**A search of crystals that contain gallium for a given band gap**

The target is a band gap of 3.65 eV, within 0.05 eV. The candidates are 11 crystals that contain gallium. They are calculated one after the other with WC in ABINIT. These calculations start from structures already relaxed with r2SCAN. The table lists the mean atomic mass of each candidate, which is already known:

```
candidate	mean atomic mass (u)
LuGaO3 (R3m)	58.5
GaAuTe2 (I-42d)	130.5
GaSb (I-4m2)	95.7
GaP (R-3m)	50.3
Ga3AsPN (Imm2)	54.8
GaSb (zinc blende)	95.7
Al3GaSbAs2P (Pm)	56.7
AlGa2In3P6 (Pm)	58.1
GaInO3 (R3m)	46.5
TaNbGa6 (P4/mmm)	86.5
Li4AlGa3O8 (P1)	24.5
```

Among crystals that contain gallium, those with a higher mean atomic mass mostly have a smaller band gap. We use this trend to choose the next candidate.

1. First comes AlGa2In3P6. The calculated band gap is 1.01 eV.
2. Below target. We move to a lower mean atomic mass and calculate Li4AlGa3O8, at 24.5 u. This gives 3.63 eV.

This crystal meets the target. No further candidates are needed.